## Choice of share of In replaced by Al for a target effective hole mass in GaInP2 (Cm)

Task: find the share of In replaced by Al that brings the effective hole mass of GaInP2 (Cm) to 0.226 mₑ (tolerance 0.006 mₑ). Method: PBEsol, program: the unnamed code. Runs can be carried out at 0, 33.3, 66.7 and 100 % and at no other setting.

Starting at 66.7 % gives 0.274 mₑ. Too high. To find the direction, a second run follows at 100 %, with the result 0.300 mₑ. From the last two runs, a straight line puts the target near 5 %. Taking the closest setting, 0 %, gives 0.180 mₑ. Fitting a straight line to the last two runs gives roughly 38 %. The closest setting is 33.3 %, where the value is 0.223 mₑ. The tolerance is met, so no further run is needed.